The biaxial strain in the (0001) plane needed for a given density of TaNbN2 (P-6)

Here I looked for the biaxial strain in the (0001) plane that gives TaNbN2 (P-6) a density of 11.263 g/cm³, allowing a deviation of 0.020 g/cm³. All runs used PBEsol in VASP. One thing to be aware of is that the setting cannot be varied freely. Runs are possible at -2.4, -1.6, -0.8 and 0 % and at no other values.

The first run, at −1.6 %, gives 11.403 g/cm³. The current result is too high, and stretching a crystal usually lowers its density. Putting those two together, the next setting to try was −0.8 %. It gave 11.273 g/cm³. Since this is within the tolerance, the search is finished, with two runs in total.